Screening crystals of space group P-6m2 that contain selenium for a wanted band gap

Out of 11 crystals of space group P-6m2 that contain selenium, which one has a band gap of 1.54 eV, to within 0.07 eV? I calculated the candidates one by one with PBEsol in the unnamed code.

Here is the mean nearest-neighbour distance for each candidate, taken from earlier calculations:

| candidate | mean nearest-neighbour distance (Å) |
|---|---|
| Ca2SeS | 2.8071 |
| Pb4Se3S | 2.9335 |
| Pt2SeS | 2.5873 |
| Cu2SeS | 2.4757 |
| Fe2SeS | 2.3069 |
| Pb6TeSe5 | 3.0030 |
| Ca2TeSe | 3.0303 |
| Pb6SeS5 | 2.8876 |
| La2HSe2F | 2.6197 |
| Na2LiCuSe2 | 2.6277 |
| Zn4Se3S | 2.3685 |

For crystals of space group P-6m2 that contain selenium, earlier results show that those with a larger mean nearest-neighbour distance mostly have a larger band gap. That helps decide which candidate to try next. The first candidate is Cu2SeS, with a band gap of 0.00 eV. The value is below the target. A crystal with a larger mean nearest-neighbour distance is needed, so I took Pb4Se3S (mean nearest-neighbour distance of 2.9335 Å), and it gives 1.03 eV. Since the result is too low, I moved to a crystal with a larger mean nearest-neighbour distance, namely Ca2TeSe (3.0303 Å), which gives 1.54 eV. With this result the crystal counts as a match for 1.54 eV, and no further candidates need to be checked.